Using r2SCAN in VASP 6.6.1, we calculated the band gap for one candidate at a time in order to find which of 13 crystals that contain thallium reaches 0.395 eV within 0.080 eV. Prior to these calculations, all structures were relaxed with PBEsol. The mean atomic mass, which is already known for every candidate, is listed below.

| candidate | mean atomic mass (u) |
|---|---|
| TlBi (P4/mmm) | 206.7 |
| LiTl2BiCl6 (P4/mmm) | 83.7 |
| ScZnTlC2 (P-4m2) | 67.7 |
| KAl2TlH8 (Cmmm) | 25.5 |
| NaTlSb2Se4 (C2/m) | 98.3 |
| InTlBi2 (P4/mmm) | 184.3 |
| Cs2Tl2BrCl5 (I4mm) | 93.2 |
| GaTlTe2 (R-3m) | 132.3 |
| TlSbI4 (Cmmm) | 139.0 |
| TlPI4 (Cmmm) | 123.8 |
| NaTlGeF6 (F-43m) | 46.0 |
| Tl2BiSbSe4 (C2/m) | 131.9 |
| Tl4AsF (R-3m) | 151.9 |

Earlier data for crystals that contain thallium suggest that the mean atomic mass and the band gap vary in opposite directions: where the mean atomic mass is higher, the band gap is mostly smaller. The choice of candidates followed this pattern.

Cs2Tl2BrCl5 was calculated first, with a band gap of 0.907 eV. To lower the value, a candidate with a higher mean atomic mass was selected. NaTlSb2Se4, with 98.3 u, gave 0.446 eV. As the value lies within the tolerance, this is the crystal sought, found after two runs.